Matching a wanted electron affinity within films with (11-20) faces

Which of 12 films with (11-20) faces has an electron affinity of 4.460 eV, within 0.090 eV? I worked through them one at a time with PBE calculations in VASP. From earlier calculations I already had the band gap of each candidate:

| candidate | crystal structure | film | band gap (eV) |
|---|---|---|---|
| MgZn2O3(11-20) | P3m1 | 4.9 Å | 1.906 |
| KBrO3(11-20) | R3m | 18.1 Å | 4.110 |
| GaAl3N4(11-20) | R-3m | 5.8 Å | 0.269 |
| MgScGaO4(11-20) | R3m | 8.3 Å | 3.038 |
| InBSbP(11-20) | P3m1 | 5.9 Å | 0.264 |
| Al5B5As2N8(11-20) | – | 7 Å, As at the surface | 1.413 |
| Al2Ga3As4P(11-20) | R3m | 4.0 Å | 1.794 |
| LiAlO2(11-20) | R-3m | 9.8 Å | 3.499 |
| AlIn2As3(11-20) | P3m1 | 4.3 Å | 1.685 |
| BaMg2P2(11-20) | P-3m1 | 8.8 Å | 1.490 |
| ScAlO3(11-20) | R-3 | 10.2 Å | 3.514 |
| Al2SbAs(11-20) | P3m1 | 6.3 Å | 0.593 |

In earlier results for films with (11-20) faces, the ones with a larger band gap mostly had a smaller electron affinity, which is what I used here.

1. I started with Al5B5As2N8(11-20), which gives 3.804 eV.
2. The value is too low, so InBSbP(11-20) is tried next for its smaller band gap of 0.264 eV. It gives 4.584 eV.
3. A linear estimate from the last two results gives a band gap of roughly 0.447 eV, so I went with Al2SbAs(11-20) (0.593 eV), the closest left, and got 4.494 eV.

So this is the crystal I was looking for.